### Finding a crystal with a chosen band gap among crystals that contain cadmium

We have 10 crystals that contain cadmium and want the one whose band gap is 10.0 eV, give or take 0.1 eV. Each candidate is calculated separately with Hartree-Fock in VASP. The crystal structures were relaxed beforehand with r2SCAN, not with the method used for these values. The table below gives the known mean atomic mass of each candidate.

| candidate | structure | mean atomic mass (u) |
|---|---|---|
| ZnCdTe2 | P3m1 | 108.2 |
| CdGeAs2 | I-42d | 83.7 |
| Cd2GeSnAs4 | I-4 | 89.5 |
| Zn2CdS3 | Imm2 | 56.6 |
| ZnCdTeSe | Pmm2 | 96.1 |
| Zn3CdO4 | R-3m | 46.6 |
| CdCu2GeSe4 | I-42m | 78.5 |
| Zn2CdSe3 | Imm2 | 80.0 |
| ZnCdCu4Ge2Se8 | Amm2 | 75.6 |
| Zn2CdO3 | Imm2 | 48.5 |

Earlier results for crystals that contain cadmium show that those with a higher mean atomic mass mostly have a smaller band gap. That is a useful guide when choosing the next candidate.

First up is ZnCdTe2, with a band gap of 7.5 eV. To bring the value up, the next candidate needs a lower mean atomic mass. That is ZnCdCu4Ge2Se8, with 75.6 u, which gives 7.4 eV. So ZnCdCu4Ge2Se8 didn't follow the trend. Its result is further off, and the mean atomic mass is evidently not all that counts. We are below the target, so I chose Zn3CdO4, which has a lower mean atomic mass (46.6 u). The calculation gives 10.7 eV. A linear estimate from the last two results suggests a mean atomic mass of about 52.8 u. Among those left, Zn2CdS3 is closest with 56.6 u. Its result is 9.4 eV. A straight line through the last two results puts the target at a mean atomic mass of about 52.0 u. Of the remaining candidates, Zn2CdO3 comes nearest (48.5 u), and it gives 10.0 eV. So this crystal is the one, found after five runs.